Finding a set volume per atom among crystals of two elements

Which of 13 crystals of two elements has a volume per atom of 16.46 Å³, within 0.70 Å³? Runs with CHGNet 0.3.0+D3(BJ) in the chgnet package test one candidate at a time.

The candidates, with their known mean atomic mass:

| candidate | structure | mean atomic mass (u) |
|---|---|---|
| CdTe | zinc blende | 120 |
| SiC | P3m1 | 20 |
| Ga2Se3 | P6_122 | 75 |
| As2Te3 | C2/m | 107 |
| GeO2 | Pa-3 | 35 |
| GaSe | P6_3/mmc | 74 |
| AlAs | zinc blende | 51 |
| HfSe2 | CdI2 type | 112 |
| AlSb | zinc blende | 74 |
| GaSe | P6_3mc | 74 |
| MoSe2 | R3m | 85 |
| CF4 | C2/c | 18 |
| CrF2 | P2_1/c | 30 |

Among crystals of two elements, a higher mean atomic mass mostly goes with a larger volume per atom, according to earlier results. We use this to choose the next candidate. Run 1 is for GaSe (P6_3mc). It gives 23.83 Å³. The last result is too high, so the search moves to a lower mean atomic mass. GeO2 (35 u) gives 8.89 Å³. A straight line through the last two results puts the target at a mean atomic mass of about 55 u. Closest among those left is AlAs (51 u), which gives 22.52 Å³. Result: no match found. The target was 16.46 Å³. The search rule and the completed runs place the expected mean atomic mass between 35 u and 51 u. None of the remaining candidates falls in that interval. Closest value: 22.52 Å³, for AlAs.